## The biaxial strain in the (001) plane that brings KInSe2 (I-42d) to a chosen effective hole mass

At what biaxial strain in the (001) plane does the effective hole mass of KInSe2 (I-42d) reach 0.610 mₑ, within 0.006 mₑ? Calculations with PBE in VASP 6.6.1 answer the question. Runs were possible at a fixed set of values, namely -2, -1, 0, +1 and +2 %.

The search begins at -2 %, which gives 0.729 mₑ.

Starting at one end of the range gave a value above the target. The search can now only go in one direction. It continues with 0 %. The result there is 0.660 mₑ.

A straight line through the last two runs reaches the target at about +1.4 %. The nearest available setting is +1 %, which gives 0.632 mₑ.

The last two runs define a straight line. It hits the target at roughly +1.8 %. At +2 %, the nearest setting, the value is 0.612 mₑ.

This meets the target closely enough, and the search ends.